# SbI3 (R-3) and the pressure needed for a target minimum direct gap

This search asks which pressure gives SbI3 (R-3) a minimum direct gap of 1.91 eV, to within 0.02 eV. Each step is a PBE+D3(BJ) calculation in VASP 6.6.1. Only the settings 0, 2, 4 and 8 GPa are available for calculation.

The first run, at 0 GPa, gives 2.01 eV. No setting lies past the first one, and that first run gives a value that is too high. The search therefore turns to the remaining side and tries 4 GPa, which produces 1.81 eV. Drawing a straight line through the two latest points puts the target near 2.0 GPa. At 2 GPa, the nearest setting we can use, the value is 1.91 eV. The value falls inside the tolerance around the target, which ends the search after three runs.